# A target minimum direct gap among crystals that contain silicon

Among 10 crystals that contain silicon, the aim is to find one with a minimum direct gap of 5.6 eV, within 0.2 eV. The minimum direct gap is calculated with HSE06 in the unnamed plane-wave code, one candidate at a time. The table below lists the volume per atom for each candidate. These values come from earlier calculations.

| candidate | structure | volume per atom (Å³) |
|---|---|---|
| Li2CdSiTe4 | I-42m | 30.439 |
| Cd2SiSnP4 | I-4 | 23.305 |
| ZnCu2SiS4 | Pmn2_1 | 18.323 |
| SiPbP2 | I-42d | 22.443 |
| Mg2Si | antifluorite | 21.212 |
| Zr2TiSiO8 | Cmm2 | 10.789 |
| ZrSiO4 | I4_1/amd | 10.885 |
| RuSi | P2_13 | 12.844 |
| AlSiP3 | Pnma | 17.626 |
| Y2CdSiO6 | R-3 | 11.621 |

In crystals that contain silicon, the minimum direct gap and the volume per atom have mostly varied in opposite directions in earlier results. The search relies on this tendency when choosing candidates.

The calculation begins with AlSiP3 and yields 1.9 eV. This result is too low. A crystal with a smaller volume per atom is taken next. This is ZrSiO4, with a volume per atom of 10.885 Å³, and it gives 6.8 eV. A linear estimate from the last two results places the target near a volume per atom of 12.536 Å³. The closest remaining candidate is RuSi, at 12.844 Å³. Its result is 0.9 eV. Drawing a straight line through the two latest results gives a volume per atom of roughly 11.283 Å³. Among those left, Y2CdSiO6 lies nearest, at 11.621 Å³. It yields 5.7 eV. With this result the sought crystal is found. The search is complete.